This entry records the search for a crystal, among 10 crystals of space group Cm that contain phosphorus, with a transverse speed of sound of 2.084 km/s, within 0.050 km/s. The transverse speed of sound is calculated with MACE-MPA-0 in MACE, one candidate at a time. The values of the mean atomic mass, known beforehand for all candidates, are given in the table below.

| candidate | mean atomic mass (u) |
|---|---|
| Al2GaSb3As4P2 | 70.9 |
| Al3Ga2As3P2 | 50.7 |
| In5As4P | 90.5 |
| Al5As4P | 46.6 |
| Al2Ga4SbAs2P3 | 58.1 |
| Al3In2As3P2 | 59.7 |
| Al5InAs5P | 54.6 |
| Al8As7P | 48.2 |
| GaIn5As3P3 | 80.1 |
| Ga5As4P | 67.9 |

In earlier results for crystals of space group Cm that contain phosphorus, those with a higher mean atomic mass have, for the most part, a lower transverse speed of sound. The selection of candidates takes this into account.

Ga5As4P is taken as the starting candidate, and its transverse speed of sound is found to be 2.735 km/s.

With the value too high, In5As4P is chosen next for its higher mean atomic mass of 90.5 u. The calculation returns 2.073 km/s.

This lies within the tolerance around the target of 2.084 km/s, so this crystal is the one sought. The search required two runs.